The aim was to find the thickness of a hydrogen-capped film with (11-20) faces at which the minimum direct gap of Ge (P6_3/mmc) reached 2.542 eV, within 0.090 eV. This was determined by calculations with SCAN in VASP 6.6.1. The crystal structures had been relaxed beforehand with r2SCAN. Only the settings 4, 6, 8 and 10 Å were open to calculation.

A first calculation at 8 Å yielded 1.873 eV. The value lay below the target. Since a single run gave no direction, a second was made at 10 Å, giving 1.452 eV. The result had moved away from the target. A run on the opposite side, at 6 Å, gave 2.532 eV. This lay within the tolerance, and no further settings were tried.